Among 12 crystals of space group Cm that contain sulfur, I search for a minimum direct gap of 1.9 eV within 0.1 eV, using PBE in GPAW 26.7.0 for one candidate after another. The geometries used here had been relaxed with r2SCAN in advance.

Below, the candidates are listed with their known mean atomic mass.

```
candidate,mean atomic mass (u)
Cd5SeS4,76.9
Ge2TeS,76.2
Zn2SeS,60.4
Mg5SeS4,32.9
MgZnS2,38.5
Zn2Cd3HgS6,71.7
Cd4TeSeS2,90.0
Zn2CdHgS4,71.5
Cd2SeS,84.0
CdHgS2,94.3
Zn5SeS4,53.4
ZnCd5Se5S,87.9
```

My choice was guided by earlier results for crystals of space group Cm that contain sulfur. In these, a higher mean atomic mass mostly comes with a smaller minimum direct gap.

My first calculation is for Cd4TeSeS2 and gives 0.4 eV.

The last result falls short, so I turn to Zn2SeS, whose mean atomic mass of 60.4 u is lower. This gives 1.6 eV.

A linear estimate from the last two results points to a mean atomic mass near 53.0 u. The closest remaining candidate is Zn5SeS4, at 53.4 u, which gives 1.9 eV.

After three runs, Zn5SeS4 reaches the target with 1.9 eV.